One candidate at a time, LAK calculations in VASP give the electron affinity of 14 films that contain oxygen, until one reaches 5.865 eV within 0.200 eV. The crystal structures were relaxed beforehand with PBEsol.

Each candidate's band gap, as obtained in earlier calculations, is given in the table.

```
candidate,crystal structure,film,band gap (eV)
NaNO2(100),Imm2,7.1 Å,2.9
Ge3Sn3S4O8(001),–,"8 Å, S at the surface",1.0
SrCO3(001),Pnma,12.6 Å,4.4
LiCuO2(100),C2/m,12.5 Å,0.7
Al3InO6(100),–,"12 Å, In at the surface",3.9
Si4SbN3O2(110),–,"9 Å, Sb at the surface",0.8
HfSnO4(010),Cmmm,13.6 Å,2.5
CdSnO3(001),C2/m,21.1 Å,1.4
Mg2Ge3O8(100),–,"10 Å, Mg at the surface",4.0
LiGaO2(100),Pna2_1,13.5 Å,2.6
BaO(001),rock salt,16.8 Å,2.4
Cu2O(111),Pn-3m,9.8 Å,0.8
LaCuSeO(100),P4/nmm,4.0 Å,1.3
SrLaGaO4(100),I4mm,9.6 Å,3.1
```

In films that contain oxygen, earlier results link a larger band gap mostly to a smaller electron affinity. This trend guides which candidate comes next.

The electron affinity of LaCuSeO(100), the first candidate, comes out as 2.748 eV.

Too low, so we move to a smaller band gap: LiCuO2(100), with 0.7 eV, gives 5.688 eV.

The result meets the target of 5.865 eV within tolerance, and the search ends with this crystal after two runs.